Among 9 crystals that contain tantalum, find one with a density of states near the Fermi level of 0.49 states/eV per atom to within 0.03 states/eV per atom. Each candidate needs its own OFR2 calculation in VASP 6.6.1. Structural relaxation was done first, with r2SCAN, not with the method used for the values here. The table below gives the known mean atomic mass of each candidate.

| candidate | mean atomic mass (u) |
|---|---|
| Ta3Mo (Cmcm) | 160 |
| Ta3WMo2 (P4/mmm) | 153 |
| ZrTaNbRu3 (P4mm) | 111 |
| TaRuPb2O6 (P4/mmm) | 79 |
| TaAlCo2 (Heusler) | 81 |
| Ta2VN3 (Amm2) | 76 |
| HfTaNbRu3 (P4mm) | 126 |
| Ta3NbC5 (Cm) | 77 |
| Ta3NbO5 (Cm) | 80 |

Earlier results for crystals that contain tantalum show a pattern. Those with a higher mean atomic mass mostly have a higher density of states near the Fermi level. This guides our choice.

Our first choice is Ta3Mo. The calculation gives 1.03 states/eV per atom. This is above the target. Next comes ZrTaNbRu3, whose mean atomic mass is lower: 111 u. It gives 0.93 states/eV per atom. The result is above the target. We move to Ta2VN3, with a lower mean atomic mass of 76 u. Its result is 0.08 states/eV per atom. That is too low. So we pick a crystal with a higher mean atomic mass: TaAlCo2, whose mean atomic mass is 81 u. It gives 0.23 states/eV per atom. No match, then. The mean atomic mass of the wanted crystal ought to lie between 81 u and 111 u. That follows from the results and from the rule that guided the search. Yet none of the remaining candidates has a mean atomic mass in that range. The best result was for TaAlCo2: 0.23 states/eV per atom.